This study searches for the strain along [001] under uniaxial stress that brings the band gap of HfPtSi (half-Heusler) to 1.48 eV, to within 0.01 eV, using LAK calculations in VASP. Only the settings 0, +1, +2 and +3 % were available for the runs.

The search begins at 0 %, with a result of 1.61 eV.

The opening run sat at one end of the available settings, and the value it produced was too high. The remaining candidates all lie on one side, so +2 % comes next. Its result is 1.52 eV.

According to a straight line through the previous two runs, the target lies at about +2.9 %. At +3 %, the setting closest to this, the calculation gives 1.48 eV.

This meets the target of 1.48 eV within the tolerance, so the search stops after three runs.